Goal: a formation energy of -2.48 eV/atom, within 0.08 eV/atom. Candidates: 8 crystals that contain barium. Method: PBE in Quantum ESPRESSO, one candidate per run. Here is the volume per atom for each candidate, taken from earlier calculations.

```
candidate   structure  volume per atom (Å³)
BaLaBi2Sb2         Cm                35.840
BaHf2PbO6       I-42m                14.581
BaHg        CsCl type                37.196
BaSnSO6         F-43m                12.644
BaCaYPO6        F-43m                12.550
BaSb2          P6/mmm                36.634
KBaI3            Pnma                51.125
BaHfMoO6        F-43m                14.617
```

Earlier results for crystals that contain barium show that a larger volume per atom mostly goes with a higher formation energy. This guides the choice.

The search begins with BaHg, which gives -0.54 eV/atom.

The result is above the target. Next: a crystal with a smaller volume per atom, namely BaCaYPO6 (12.550 Å³). Result: -2.73 eV/atom.

From a straight line through the two most recent points, a volume per atom of about 15.363 Å³ is expected to meet the target. Among those left, BaHfMoO6 (14.617 Å³) is nearest, and its result is -2.71 eV/atom.

Too low. We move to a larger volume per atom and pick BaLaBi2Sb2, whose volume per atom is 35.840 Å³. This gives -0.61 eV/atom.

The search ends here without a match. The results so far and the search rule place the wanted volume per atom between 14.617 Å³ and 35.840 Å³. No untried candidate falls in that range. The closest result is that of BaHfMoO6, at -2.71 eV/atom.